At which share of Ga replaced by Al does the lattice parameter c of Ga3As2P (P3m1) reach 9.7038 Å, within 0.0010 Å? Calculations with PET-MAD-S 1.6 in UPET answer this. Runs are possible only at 0, 33.3, 66.7, 77.8 and 100 %.

At 77.8 %, the first run yields 9.7230 Å. This is too high. One run does not show which way to go. A second run at 33.3 % gives 9.7129 Å.

The last step went the right way but not far enough. The next run goes further, to 0 %. It gives 9.7034 Å. The tolerance is met, so the search ends. It took three runs in total. An interpolation between the runs puts exactly 9.7038 Å at roughly 1.4 %.